Which of 15 crystals that contain silicon has a density of 9.073 g/cm³, within 0.200 g/cm³? To find out, the density is calculated with r2SCAN in GPAW for one candidate at a time.

The following table gives the mean atomic mass, known already, for all candidates.

\begin{tabular}{lrr}
\hline
candidate & structure & mean atomic mass (u) \\
\hline
TaNb3SiC3 & P3m1 & 65 \\
TiSi2GeO8 & Immm & 25 \\
Ti2TaPd3SiGe2 & Pm & 85 \\
NbMoSi4 & Cmme & 50 \\
Pd2SiGe & Pmn2\_1 & 78 \\
TiNbSiC & R3m & 45 \\
Si3Ge3SnC & R3m & 54 \\
SnGeSiC & P3m1 & 58 \\
WSiSn & Cm & 110 \\
ZrTiSi4 & C2/m & 42 \\
SiGe7 & P-4m2 & 67 \\
ZrTiTa4Si12 & P2 & 67 \\
ZrHfSi2Ge2 & C2 & 79 \\
SiC & wurtzite & 20 \\
Si4GeSn3 & R3 & 68 \\
\hline
\end{tabular}

Within crystals that contain silicon, earlier results show the density mostly rising as the mean atomic mass does, so that a higher mean atomic mass points to a higher density. This guides the selection.

A first calculation, for SnGeSiC, yields a density of 5.196 g/cm³.

Below the target as it is, this result calls for a crystal with a higher mean atomic mass. The choice falls on WSiSn, with 110 u, which gives 11.068 g/cm³.

According to a straight line through the two most recent results, the target corresponds to a mean atomic mass of about 92 u. Of the crystals not yet calculated, Ti2TaPd3SiGe2, with 85 u, lies nearest, and it gives 9.208 g/cm³.

The crystal sought is therefore this one, found within the tolerance of the target after three runs.